Using PET-OMat-S in UPET, we look for the share of Ta replaced by Hf at which Ta2AsP (Imm2) reaches a lattice parameter c of 11.624 Å, allowing 0.010 Å either way. Runs can only be done at the following settings: 0, 5.56, 10 and 25 %.

Our first run is at 0 %, with a result of 11.574 Å. With the first run at one end of the range and its value too low, the remaining choices all lie on one side. Running 5.56 % gives 11.617 Å. That lands within the tolerance, so we are done after two runs.